The task is to find the biaxial strain in the (001) plane at which the strain normal to the plane of KTaO3 (cubic perovskite) reaches 0.89 %, within 0.09 %. We answer this with r2SCAN calculations in VASP 6.6.1. You can pick from -2.4, -1.2, +1.2 and +2.4 %, and no other settings are possible for the runs.

Starting at +2.4 %, we obtain −0.82 %.
The result so far is too low. Since a crystal that is stretched in a plane usually gets thinner across it, the next run uses +1.2 %, which gives −0.42 %.
Fitting a straight line to the last two points gives about −2.7 %. The closest setting we can use is −2.4 %, with a result of 0.92 %.
This value is close enough to the target, and we stop after three runs.